Selection by transverse speed of sound within a set of crystals that contain germanium

The goal is to find, among 12 crystals that contain germanium, a crystal with a transverse speed of sound of 3.41 km/s. A deviation of 0.10 km/s is accepted. The transverse speed of sound of each candidate is computed separately with SevenNet-0 in SevenNet.

The volume per atom of each candidate is known from earlier calculations. The values are listed below.

| candidate | structure | volume per atom (Å³) |
|---|---|---|
| Ni2Pd2SiGe3 | Pm | 14.71 |
| CoSiGe | P4/nmm | 13.95 |
| TiGeO4 | Cmmm | 10.25 |
| Ba2GeTe3 | P-3m1 | 37.61 |
| Ca3GeS | Pm-3m | 29.17 |
| Hf2SiGeO8 | C2/m | 10.74 |
| YScSiGeO7 | P1 | 13.02 |
| MgAg2GeSe2S2 | Fmm2 | 24.85 |
| MgZnGeSnO6 | R3 | 11.05 |
| Si7Ge3 | Cm | 21.30 |
| TiGe2SnO8 | Cmmm | 10.67 |
| TiSi2GeN4O2 | P1 | 13.56 |

Within crystals that contain germanium, the volumes per atom and transverse speeds of sound from earlier results mostly move in opposite directions. A larger volume per atom thus points to a lower transverse speed of sound. This guides which candidate is tried next. First, TiSi2GeN4O2 is calculated. The result is 4.13 km/s. Too high, so we move to a larger volume per atom. The candidate is Si7Ge3, at 21.30 Å³. The calculation yields 3.41 km/s. The tolerance is met by this crystal. The search took two runs in total.